Adjusting pressure to reach a given density in Al6CuPt2 (P-3m1)

Goal: a density of 7.112 g/cm³ for Al6CuPt2 (P-3m1), within 0.010 g/cm³, set by pressure. All runs are r2SCAN calculations in VASP 6.6.1. The answer must come from runs at 0, 2, 4 and 6 GPa, since these are the only settings that can be computed.

Starting at 0 GPa gives 6.807 g/cm³.

The value is too low. Since pressure raises the density, the next run uses 4 GPa, which gives 7.012 g/cm³.

A linear estimate from the last two runs puts the target at about 6.0 GPa. The run at 6 GPa, the closest setting, gives 7.107 g/cm³.

That meets the target within the tolerance. The search stops here after three runs.